The minimum direct gap of 14 crystals that contain gallium is calculated one candidate after another with PBE0 in VASP, until one is within 0.10 eV of 1.36 eV. All structures used here had previously been relaxed with PBEsol.

Each candidate is listed below with its known mean atomic mass.

```
candidate   structure  mean atomic mass (u)
GaInN2          I-42d                  53.1
MgGaInSnN4         Pm                  47.9
Al2GaSb3        I-4m2                  81.5
Ga3InP4         P-43m                  56.0
Ga5Sb2As3          Cm                  81.7
ScGaInN3           Cm                  45.3
ScZnGaO4          R3m                  34.9
GaInCu2Te4        I-4                 102.8
YSc4GaN6         P4mm                  35.2
GaSb         wurtzite                  95.7
Ga3SbAs2        I-4m2                  80.1
YSc2GaN4         C2/m                  38.1
GaInSb2         P-4m2                 107.0
GaInO3       P6_3/mmc                  46.5
```

Earlier results for crystals that contain gallium show that those with a higher mean atomic mass mostly have a smaller minimum direct gap. This was used to guide the choice. The search begins with MgGaInSnN4, which gives 2.41 eV. The result is too high, so a crystal with a higher mean atomic mass is chosen next: Al2GaSb3, with 81.5 u. It gives 2.05 eV. The value exceeds the target. Next is GaSb, whose mean atomic mass is higher, at 95.7 u. The result is 1.43 eV. The result matches the target of 1.36 eV, so this is the crystal sought. The search took three runs.